# Finding the biaxial strain in the (0001) plane that gives InAlSb2 (P3m1) a target in-plane stress

For InAlSb2 (P3m1), find the biaxial strain in the (0001) plane that gives an in-plane stress of −0.414 GPa, within 0.100 GPa. Method PET-OMAD-S+D3(BJ), program UPET 0.3.1. The settings are limited to -1, -0.5, +0.5 and +1 %.

At +1 % the result is 0.961 GPa. So far the value is too high. It is known that more stretching needs more tensile stress, so the next run uses +0.5 % and gives 0.501 GPa. The last two points, joined by a straight line, give about −0.49 %. Closest available is −0.5 %, giving −0.464 GPa. That meets the target of −0.414 GPa within tolerance after three runs. Search complete.